Searching crystals of three elements for a target Debye temperature

We screen 17 crystals of three elements for a Debye temperature of 288.5 K, with a tolerance of 20.0 K. Each calculation uses PBE in CP2K and treats a single candidate.

The following table lists the mean nearest-neighbour distance of every candidate from earlier calculations.

```
candidate         structure  mean nearest-neighbour distance (Å)
GaBP2                  P3m1                                 2.09
ZnCdTe2                 R3m                                 2.73
SiGe5N8               F-43m                                 1.91
SiGeO4                  I-4                                 1.66
Ge4Se3S              P4/mmm                                 2.78
CdSnAs2               I-42d                                 2.68
Pb4SeS3               Pm-3m                                 3.03
FeSeS              P2_12_12                                 2.28
Rb2SeBr6              Fm-3m                                 2.90
LuNiP          half-Heusler                                 2.54
Pb2SeS               P4/mmm                                 3.07
CoNiSi         half-Heusler                                 2.33
WPN                    P3m1                                 1.85
Sc3AlGe               Pm-3m                                 2.72
GeSn2C                 P3m1                                 2.38
MgTiO3     cubic perovskite                                 2.08
WSiGe                P4/mmm                                 2.65
```

The choice of candidates follows a trend in earlier results for crystals of three elements. There, a larger mean nearest-neighbour distance mostly comes with a lower Debye temperature.

The first candidate is Rb2SeBr6. Its Debye temperature comes out as 121.1 K. The value lies below the target, so we move to a smaller mean nearest-neighbour distance. LuNiP has 2.54 Å and gives 306.4 K. With this result inside the tolerance, the search identifies this crystal and stops.